Goal: find the biaxial strain in the (001) plane at which the birefringence of RbBr (rock salt) reaches 0.0066, within 0.0005. We run PBEsol calculations in Quantum ESPRESSO. The only settings we can calculate are -1, 0, +1 and +2 %.

At 0 % the calculation returns 0.0000. Too low so far, and the direction is unclear from a single run. We add a run at -1 %: -0.0040. A straight line through the last two runs reaches the target at about +1.6 %. The nearest available setting is +2 %, and it gives 0.0069. The result falls within the tolerance, and the search ends.